This memo records a search among 10 crystals that contain platinum for a mean nearest-neighbour distance of 2.54 Å within 0.01 Å, calculating one candidate at a time with PBE+D3(BJ) in VASP.

The table below gives the mean atomic mass of every candidate, which is known beforehand.

\begin{tabular}{lr}
\hline
candidate & mean atomic mass (u) \\
\hline
HfPtS4 (C2/m) & 83.64 \\
Hf2Pt3Se8S2 (P-3m1) & 109.21 \\
Pt2Re2SeS7 (P3m1) & 88.83 \\
HfPtSe2S2 (C2/m) & 99.27 \\
Pt3Te4 (R-3m) & 156.52 \\
HfPt3Se8 (C2/m) & 116.29 \\
TaPtW2Se8 (P-6m2) & 114.62 \\
PtSnSe4 (P2/m) & 104.95 \\
PtAs2 (I4/mmm) & 114.97 \\
ZrPtS4 (P-3m1) & 69.09 \\
\hline
\end{tabular}

For crystals that contain platinum, earlier results show that those with a higher mean atomic mass mostly have a larger mean nearest-neighbour distance. The next candidate is chosen on this basis.

Pt2Re2SeS7 is calculated first. Its mean nearest-neighbour distance is 2.42 Å.

The result is below the target, so the next candidate has a higher mean atomic mass: HfPt3Se8, at 116.29 u. It gives 2.54 Å.

This crystal is the one sought. The search is complete.